The task is to find the pressure at which LiZn4Bi2P (P4/mmm) has a density of 6.143 g/cm³, within 0.030 g/cm³, using PET-MAD-S 1.6 in UPET. Calculations are available only at the following settings: 0, 1.5, 3 and 4.5 GPa.

The search begins at 0 GPa, with a result of 5.457 g/cm³. The result is too low, and because pressure raises the density, the next setting is 3 GPa. It yields 5.927 g/cm³. A straight line through the last two runs reaches the target at about 4.4 GPa. The nearest available setting, 4.5 GPa, gives 6.141 g/cm³. The result meets the target of 6.143 g/cm³ within the tolerance, so no further run is needed. The search took three runs.